The goal is a density of states near the Fermi level of 2.25 states/eV per atom for CsO2 (I4/mmm), give or take 0.01 states/eV per atom. The question is what pressure gets there. We use PBE calculations in VASP to find out. Runs were possible at a fixed set of settings only. These were 0, 0.5, 1, 1.5 and 2 GPa.

A first calculation at 0.5 GPa gives 2.21 states/eV per atom.

The result is below the target. We need a second point to learn the direction. At 0 GPa, we get 2.24 states/eV per atom.

The target is reached, and the search ends after two runs.